# Adjusting the pressure to set the volume per atom of HfSnPb2O6 (P4/mmm)

We sought the pressure at which the volume per atom of HfSnPb2O6 (P4/mmm) reaches 13.04 Å³, within 0.06 Å³, using PBEsol calculations in VASP. Runs can be carried out only at 0, 5, 10, 15 and 20 GPa, with no intermediate settings.

We began at 0 GPa, which yields 13.69 Å³. With the current value too high, the choice of the next setting follows from the fact that pressure lowers the volume per atom. Accordingly, 10 GPa is calculated next and yields 13.01 Å³. This value is within the tolerance, so the search ends after two runs.